Calculations with PBE+D4 in VASP are run on one candidate at a time to find which of 10 single layers has an electron affinity of 3.865 eV, within 0.050 eV. Earlier calculations give the following mean nearest-neighbour distance for each candidate.

```
candidate,mean nearest-neighbour distance (Å)
As,2.4720
InSe,2.6602
BiClO,2.5678
GaTe,2.5540
Sb2TeSe2,2.8698
InS,2.5330
Bi2Se3,2.8985
InTe,2.8212
Sb2Se3,2.8287
Bi2Se2S,2.8728
```

The choice is guided by earlier results for single layers: where the mean nearest-neighbour distance is larger, the electron affinity is mostly larger too. Starting with Bi2Se2S, the calculated electron affinity is 4.984 eV. That is too high. The next candidate has a smaller mean nearest-neighbour distance: As (2.4720 Å), which gives 3.818 eV. That matches the target of 3.865 eV within the tolerance, so this is the crystal looked for, found after two runs.